# Search among crystals of space group Cmmm for a wanted formation energy

We searched 15 crystals of space group Cmmm for one with a formation energy of -2.5441 eV/atom, within 0.1000 eV/atom, calculating the formation energy of each candidate in turn with r2SCAN in VASP 6.6.1. We started from the volume per atom of the candidates, which earlier calculations had already provided, as given below.

| candidate | volume per atom (Å³) |
|---|---|
| ZrSnSe4 | 27.086 |
| Sr4TiRuO8 | 13.789 |
| NbMo3 | 16.186 |
| TiMo | 15.857 |
| Zr2HfPb3O9 | 14.290 |
| Ta3WS8 | 19.799 |
| Al4NiPt2Rh | 13.441 |
| HfWO4 | 11.918 |
| Ta2SiGe | 16.150 |
| ZrSiGe2O8 | 9.830 |
| Sr3ZrSn2O9 | 13.735 |
| NbAlO4 | 10.302 |
| ThVB4 | 10.961 |
| HfGeO4 | 10.924 |
| Sr2I2O | 31.110 |

Among crystals of space group Cmmm, earlier results indicated that the formation energy was mostly higher where the volume per atom was larger. The search was guided by this.

We started with NbMo3, which gave -0.0623 eV/atom. Because the last result was too high, ZrSiGe2O8, with a smaller volume per atom of 9.830 Å³, was calculated next and gave -2.4843 eV/atom. With this result close enough to -2.5441 eV/atom, the search among the crystals was complete.